Calculations with r2SCAN in VASP 6.6.1 determine the number of layers at which the ionisation energy of WTe2 (P6_3/mmc) comes to 4.75 eV, within 0.01 eV. Geometries were taken from a prior relaxation with rev-vdW-DF2. Runs are available only at 1, 2, 3 and 4 layers.

Starting at 1 layer gives a value of 4.80 eV.

With the extreme setting, the first result was too high. The search therefore continued on the one remaining side with 3 layers, which gave 4.72 eV.

The results at 1 layer and 3 layers bracket the target. At 2 layers, between them, the value is 4.75 eV.

The target of 4.75 eV is met within the tolerance, and the search is complete.